Our task is to find the strain along [0001] under uniaxial stress that brings the volume per atom of Zn3Cd2Se2S3 (R3m) to 22.78 Å³, within 0.03 Å³. Each trial is a calculation with PBEsol, run in Quantum ESPRESSO. Not every setting can be computed. The runs are limited to -3, -1.5, 0, +1.5 and +3 %.

At 0 %, the starting point, the value comes out as 22.65 Å³.
Here the result is too low. Since stretching a crystal usually gives it more volume, we can tell where to look rather than guess. The next run uses +1.5 %, and it yields 22.76 Å³.
This meets the target of 22.78 Å³ within the tolerance. The search took two runs.